It was to be determined at which pressure the lattice parameter c of MgSn5O6 (Pm) comes to 10.88 Å within 0.05 Å. Calculations were performed with GPAW 26.7.0 at the PBE+D3(BJ) level. Calculations can be performed only at the following settings: 0, 2.5, 5 and 7.5 GPa.

The first run, at 0 GPa, gave 11.94 Å.

A value that is too high has been obtained up to this point. Since pressure usually shortens the lattice parameters, the setting 2.5 GPa is selected next, and the result is 11.42 Å.

A straight line through the last two runs reaches the target at about 5.1 GPa. The nearest available setting, 5 GPa, was used next and gave 11.09 Å.

The last two results, joined by a straight line, place the target at about 6.6 GPa. At 7.5 GPa, the nearest setting available, 10.85 Å was obtained.

This lies within the tolerance, and the search is ended.